# Biaxial strain in the (0001) plane needed to reach a target Poisson's ratio in SiSn (P-6m2)

For SiSn (P-6m2), the question is which biaxial strain in the (0001) plane gives a Poisson's ratio of 0.2493, within 0.0020. Calculations with PBEsol, run in Quantum ESPRESSO 7.5, are used to answer it. Calculations are available only at the following settings: -2.4, -1.6, -0.8 and 0 %.

The search starts at -1.6 %, and the value there is 0.2786. The value is above the target. One run alone does not show the direction, so we try -2.4 % next and obtain 0.2900. The last two results, joined by a straight line, reach the target at about +0.46 %. Taking the nearest available setting, 0 %, gives 0.2479. That result is close enough to the target of 0.2493, and no further runs are needed.